We search 10 crystals of three elements for one with a shear modulus of 31.3 GPa, within 3.0 GPa, and calculate each candidate in turn with PBE in VASP 6.6.1.

Previous calculations supply the mean nearest-neighbour distance for all candidates. We list them here.

```
candidate  structure  mean nearest-neighbour distance (Å)
LiGa2Pt      Heusler                                 2.68
ZrGeO4        P2_1/c                                 1.95
Nb4C3N         Pm-3m                                 2.23
Al4GaAs5         R3m                                 2.48
MgCdO2        P4/mmm                                 2.29
Al2InN3       Cmc2_1                                 1.95
MgCu2N2        P-3m1                                 2.03
Al5AuS8        F-43m                                 2.36
Li2CdPb      Heusler                                 2.97
NbAlO4          Cmmm                                 1.96
```

Earlier results for crystals of three elements show that those with a larger mean nearest-neighbour distance mostly have a lower shear modulus. We use this to guide the choice.

1. First comes MgCu2N2, with a result of 50.5 GPa.
2. Since the value is too high, we try MgCdO2, which has a larger mean nearest-neighbour distance (2.29 Å). It gives 65.2 GPa.
3. Contrary to the rule of thumb, the value for MgCdO2 lies further off, so the mean nearest-neighbour distance is not the whole story. We need a lower result, so we take Al5AuS8, with a larger mean nearest-neighbour distance of 2.36 Å. The calculation gives 33.9 GPa.

The search ends with Al5AuS8, which gives 33.9 GPa.